For GaIn3S6 (R3), the biaxial strain in the (0001) plane is varied until the band gap is within 0.010 eV of 0.286 eV. All runs use PBEsol in GPAW. Runs exist for -3, -1.5, 0 and +1.5 % only. Other settings are not covered.

Run 1: 0 %, result 0.415 eV. The value is above the target, and the direction of change is not yet known. A second run at +1.5 % gives 0.287 eV. This value meets the target within the tolerance, and the search is finished after two runs.